### Finding the pressure that gives ZrO2 (fluorite) the wanted shortest interatomic distance

I want to find the pressure at which ZrO2 (fluorite) has a shortest interatomic distance of 2.207 Å, to within 0.001 Å. The runs use r2SCAN in the unnamed plane-wave code. For reference, the settings that can be run are -1, 0, 1.5, 4.5, 10 and 15 GPa. Values in between cannot be computed directly.

I start at 0 GPa, which gives 2.204 Å.
The value so far is too low. Since pressure usually brings the atoms closer together, the next run moves to -1 GPa, which gives 2.207 Å.
With this result inside the tolerance, the search is complete after two runs.